## Adjusting share of As replaced by P to obtain a given longitudinal speed of sound for GaAlAs2 (P-4m2)

For GaAlAs2 (P-4m2), we seek the share of As replaced by P that brings the longitudinal speed of sound to 5.78 km/s, allowing a deviation of 0.08 km/s. The values come from unnamed-code calculations with r2SCAN. Calculations are available at 0, 25, 50, 75 and 100 % and at no other settings.

A first calculation is made at 100 % and returns 7.08 km/s. Too high a value from the first run, made at the end of the available range, leaves only one direction open. The next run therefore uses 50 % and gives 6.17 km/s. According to a straight line through the two most recent results, the target lies at about 29 %. Since the nearest setting available is 25 %, the next run is made there and gives 5.81 km/s. That is close enough to the target of 5.78 km/s, so no further run is needed.